Out of 12 crystals of three elements, which has a minimum direct gap of 5.74 eV, within 0.10 eV? I computed candidates one after another with r2SCAN+rVV10 in VASP 6.6.1. Geometries come from an earlier relaxation with r2SCAN.

For all candidates the mean atomic mass is known already:

| candidate | structure | mean atomic mass (u) |
|---|---|---|
| Ca2SiO4 | Pnma | 24.6 |
| Mg2Zn3O5 | Imm2 | 32.5 |
| Zr3GeO8 | Pmmm | 39.5 |
| ZnCd7Se8 | P3m1 | 92.8 |
| Cs2PbCl6 | Fm-3m | 76.2 |
| LiNbS3 | R3c | 39.2 |
| Sc5Al3N8 | P-6m2 | 26.1 |
| Sn2SeS3 | R-3m | 68.8 |
| ZrSnO3 | P4mm | 51.6 |
| Si3CO8 | P3m1 | 18.7 |
| ZnCdO2 | Cm | 52.4 |
| ZnAl2S4 | I-4 | 35.4 |

The choice uses a trend from earlier results for crystals of three elements: where the mean atomic mass is higher, the minimum direct gap is mostly smaller.

1. I started with ZnCdO2. Its minimum direct gap comes out as 0.42 eV.
2. Too low. A lower mean atomic mass should help, so the next candidate is Ca2SiO4, with a mean atomic mass of 24.6 u. It gives 4.75 eV.
3. Fell short. Next, Si3CO8, whose mean atomic mass is lower at 18.7 u, gives 5.68 eV.

So this one matches 5.74 eV, and the search ends here.